Selecting one of the crystals that contain mercury by its maximum zone-centre phonon frequency without LO shift

Which of the 13 crystals that contain mercury has a maximum zone-centre phonon frequency without LO shift within 5 cm⁻¹ of 159 cm⁻¹? I calculated the candidates in turn with PBE+D3, using CP2K 2026.2.

From earlier calculations, the volume per atom is already available for all candidates:

```json
[
  {"candidate": "LiHg (CsCl type)", "volume per atom (Å³)": 17.81},
  {"candidate": "HgTe (P6_3mc)", "volume per atom (Å³)": 35.76},
  {"candidate": "HgCdSe2 (P3m1)", "volume per atom (Å³)": 29.32},
  {"candidate": "HgSe (zinc blende)", "volume per atom (Å³)": 29.62},
  {"candidate": "ZnHgTeSe (R3m)", "volume per atom (Å³)": 29.05},
  {"candidate": "Hg3TeSeS (P3m1)", "volume per atom (Å³)": 30.17},
  {"candidate": "Hg2TeSe (R3m)", "volume per atom (Å³)": 32.64},
  {"candidate": "Hg2TeS (P3m1)", "volume per atom (Å³)": 30.69},
  {"candidate": "HgPbS2 (R3m)", "volume per atom (Å³)": 24.00},
  {"candidate": "HgTe (P3_221)", "volume per atom (Å³)": 31.33},
  {"candidate": "Hg3As2 (Pn-3m)", "volume per atom (Å³)": 27.57},
  {"candidate": "Cd2Hg2SeS3 (P3m1)", "volume per atom (Å³)": 26.63},
  {"candidate": "Zn2HgSe3 (Immm)", "volume per atom (Å³)": 20.62}
]
```

Earlier results for crystals that contain mercury show that those with a larger volume per atom mostly have a lower maximum zone-centre phonon frequency without LO shift, and this is used to guide the choice of candidates. The first candidate is Hg2TeS, with a calculated maximum zone-centre phonon frequency without LO shift of 236 cm⁻¹. The value is too high. Moving to a larger volume per atom, the next candidate was Hg2TeSe, with 32.64 Å³, and it gave 161 cm⁻¹. That matches the target of 159 cm⁻¹, so this crystal is the one looked for.